**Selecting a crystal with a set maximum zone-centre phonon frequency without LO shift from crystals of four elements**

Goal: a maximum zone-centre phonon frequency without LO shift of 401.05 cm⁻¹, within 10.00 cm⁻¹, among 10 crystals of four elements. One candidate per run, calculated with HSE06 in the unnamed code. From earlier calculations, the candidates have the following values of volume per atom:

| candidate | structure | volume per atom (Å³) |
|---|---|---|
| MnCu2SiS4 | Pmn2_1 | 18.891 |
| KSrTi2O6 | P4/mmm | 11.904 |
| HfZn2SnO6 | R3 | 11.524 |
| Al2GaSbAs2 | P3m1 | 24.988 |
| Ga3CuP2S2 | P-4m2 | 19.698 |
| AlGaIn2Se4 | I-42m | 26.215 |
| Zn2AlAgTe4 | I-42m | 29.903 |
| Al2TeSeS | Cc | 27.347 |
| AlGaCu2S4 | I-4 | 18.812 |
| SrCuAuGe2 | I-4m2 | 20.134 |

Among crystals of four elements, earlier results show that a larger volume per atom mostly goes with a lower maximum zone-centre phonon frequency without LO shift. This guides the choice of candidates. First, AlGaCu2S4 is calculated. Its maximum zone-centre phonon frequency without LO shift is 437.79 cm⁻¹. This is too high, so the next candidate has a larger volume per atom: SrCuAuGe2, with 20.134 Å³. It gives 222.14 cm⁻¹. The linear estimate from the last two results is a volume per atom of about 19.037 Å³. The closest candidate left is MnCu2SiS4, at 18.891 Å³, which gives 527.77 cm⁻¹. The last two results give a linear estimate of about 19.406 Å³ for the volume per atom, so Ga3CuP2S2, at 19.698 Å³, is next. It gives 395.79 cm⁻¹. This crystal is the match, found after four runs.